Calculations with PBEsol in VASP are used to find the pressure that gives AuSbS2 (P3m1) a lattice parameter c of 5.8256 Å, with a tolerance of 0.0050 Å. Runs are available at 0, 0.5, 1 and 2 GPa and at no intermediate or further settings.

A first run at 1 GPa results in 5.8001 Å. It is known that pressure usually shortens the lattice parameters. With the current value too low, this points to 0.5 GPa as the next setting. The run gave 5.8259 Å. This meets the target within the tolerance. The search stops here, with two runs made in total. By interpolation between the runs, the value 5.8256 Å corresponds to about 0.506 GPa.